Target: a density of 4.117 g/cm³ (tolerance 0.010 g/cm³) for SiGe (zinc blende), adjusted through the pressure. Method: PBEsol+D3(BJ), the unnamed code. Calculations are available only at 0, 2, 4 and 6 GPa.

At 6 GPa, the first calculation yields 4.285 g/cm³. The value obtained so far is too high, and pressure raises the density. The search therefore moved to 4 GPa, where the result is 4.205 g/cm³. From a straight line through the previous two runs, the target is expected at about 1.8 GPa. The next run was therefore made at 2 GPa and gives 4.121 g/cm³. This meets the target within the tolerance, so the search terminates.